The task is to determine the pressure that brings the volume per atom of PdIr3SiGe (Pmma) to 14.58 Å³ within 0.03 Å³. All runs use PBE in VASP. Only the settings 0, 3, 6, 9 and 12 GPa can be run.

Starting at 9 GPa, the calculation gives 14.05 Å³.

The current value is too low. Since pressure lowers the volume per atom, the next run uses 3 GPa. It gives 14.39 Å³.

Drawing a straight line through the last two points puts the target near −0.4 GPa. The run at 0 GPa, the closest available setting, gives 14.59 Å³.

The result meets the target of 14.58 Å³ within tolerance. The search ends after three runs.